Starting from 13 crystals of three elements, candidates were calculated one by one with PBE in VASP 6.6.1 to find one with a formation energy of −2.121 eV/atom, within 0.080 eV/atom.

The table below lists the mean nearest-neighbour distance of the candidates, taken from earlier calculations.

```
candidate	structure	mean nearest-neighbour distance (Å)
TaNbN2	P31m	2.09
ZrTi5O6	P-6	2.04
TiAl2Co	P3m1	2.56
Rb4MoS4	P-43m	2.79
ZrAlC2	P4/mmm	2.23
HfVN2	P4/mmm	2.19
ZnCdO2	Cmmm	2.05
ZnCdO2	P-6m2	2.16
TiNbC	P3m1	2.15
Hg2SbCl	R3m	2.82
TiInO3	cubic perovskite	2.12
Mn3O2F4	Pmn2_1	1.98
Ti2MnFe	P4/mmm	2.57
```

Earlier results for crystals of three elements showed that those with a larger mean nearest-neighbour distance mostly had a higher formation energy. This guided the choice of candidates.

1. The first candidate was ZnCdO2 (P-6m2), with a formation energy of −1.081 eV/atom.
2. Since the value was too high, Mn3O2F4 was calculated next, as its mean nearest-neighbour distance of 1.98 Å was smaller. The result was −2.118 eV/atom.

With this, the crystal matching −2.121 eV/atom had been found, after two runs.